**RbHf2GaO6 (P4/mmm): reaching a set mean nearest-neighbour distance by adjusting pressure**

The question for RbHf2GaO6 (P4/mmm) is at which pressure its mean nearest-neighbour distance reaches 2.0557 Å, within 0.0010 Å. I am answering it with r2SCAN calculations in VASP. For this question I am limited to the settings 0, 2.5, 5, 7.5 and 10 GPa, and I cannot place runs between them.

My first calculation was at 0 GPa. The result is 2.0632 Å.
The value so far was too high. Since pressure usually brings the atoms closer together, I moved to 5 GPa, on the side this points to, and obtained 2.0484 Å.
A straight line through the last two runs reaches the target at about 2.5 GPa. The nearest available setting is 2.5 GPa, which gives 2.0556 Å.
This is within the tolerance, so I stopped the search after three runs.